## Finding the share of Ti replaced by Zr that gives TiO (P-62m) a chosen density of states near the Fermi level

For TiO (P-62m), we search for the share of Ti replaced by Zr that brings the density of states near the Fermi level to 0.238 states/eV per atom, accepting any result within 0.010 states/eV per atom. All runs use LDA in SIESTA 5.4.2. The atomic positions and cell shapes had already been relaxed with r2SCAN, not with the method used for these calculations. Runs are available at 0, 16.7, 50, 83.3 and 100 % and at no other settings.

The first run, at 0 %, gives 0.315 states/eV per atom. With the first run at a limit of the range and its value too high, the remaining choices all lie on one side. The run at 50 % yields 0.244 states/eV per atom. The result is close enough to the target of 0.238 states/eV per atom, and no further runs are needed.